## Finding the right strain along [110] under uniaxial stress for a chosen volume per atom in PbTe (rock salt)

We look for the strain along [110] under uniaxial stress that gives PbTe (rock salt) a volume per atom of 35.28 Å³, within 0.03 Å³. Each run is an r2SCAN calculation in the unnamed plane-wave code. Runs were possible at a fixed set of settings only. These were 0, +1.5, +3 and +4.5 %.

At 0 %, the calculation gives 34.88 Å³. The search tries +3 % next and gets 35.29 Å³. The reason for this choice is simple. The value was too low, and stretching a crystal usually gives it more volume. The target is reached at +3 %, where the result is 35.29 Å³. An interpolation between the runs puts the exact value of 35.28 Å³ at about +2.93 %.